At which pressure does the minimum direct gap of ZnSnO2 (P4mm) reach 1.39 eV, within 0.01 eV? Calculations with r2SCAN in VASP answer this. Before the calculations, each structure was relaxed with r2SCAN+D3(BJ). Sampling is restricted to 0, 1, 2 and 4 GPa, with nothing in between.

The search begins at 0 GPa, with a result of 1.46 eV. With the first run at a limit of the range and its value too high, the remaining choices all lie on one side. The run at 2 GPa yields 1.39 eV. This falls within the tolerance, so the search for 1.39 eV ends with two runs.